Finding a target band gap among crystals that contain nitrogen

Our goal is a band gap of 0.9 eV, within 0.1 eV, among 10 crystals that contain nitrogen. We compute the band gap of one candidate after another with LDA in FLEUR MaX-R8.1. The calculations start from crystal structures that PBEsol has already relaxed. Our starting point is the mean atomic mass of each candidate, listed below.

\begin{tabular}{lrr}
\hline
candidate & structure & mean atomic mass (u) \\
\hline
SrMg2N2 & P-3m1 & 32.8 \\
NbVN2 & P3m1 & 43.0 \\
CrMoN2 & Pmm2 & 44.0 \\
ScInN2 & I4\_1/amd & 46.9 \\
Si3N4 & Fd-3m & 20.0 \\
HfNbN2 & P-6m2 & 74.9 \\
Ga2InN3 & P2\_1/m & 49.4 \\
YScIn2N4 & R-3m & 52.4 \\
ScGaIn2N4 & P3m1 & 50.0 \\
Ru6CN2 & P312 & 71.8 \\
\hline
\end{tabular}

For crystals that contain nitrogen, earlier results link a higher mean atomic mass to a smaller band gap in most cases. We let this steer the search.

Our first choice, ScInN2, yields 1.5 eV. That is too high, so we turn to a crystal with a higher mean atomic mass: YScIn2N4, with 52.4 u. It gives 1.0 eV. This crystal meets the requirement, and we end the search.